**Finding the pressure that gives Ti3VW2N6 (Amm2) a target density**

For Ti3VW2N6 (Amm2) we ask which pressure gives a density of 9.319 g/cm³ within 0.010 g/cm³. The answer comes from a series of PET-OMat-S calculations carried out in UPET. Keep in mind that runs are possible only at 0, 2, 4 and 6 GPa.

The first run, at 0 GPa, gives 9.279 g/cm³.

The value so far is too low. Since pressure raises the density, the next run uses 4 GPa, which gives 9.400 g/cm³.

Fitting a straight line through the last two results gives about 1.3 GPa. The next run is at 2 GPa, as close as we can get, and it gives 9.340 g/cm³.

The target of 9.319 g/cm³ falls between the results for 0 GPa and 2 GPa, but both miss it by more than the tolerance. Of the two, 2 GPa is closer, giving 9.340 g/cm³. Interpolating linearly between them, we would reach 9.319 g/cm³ at about 1.3 GPa.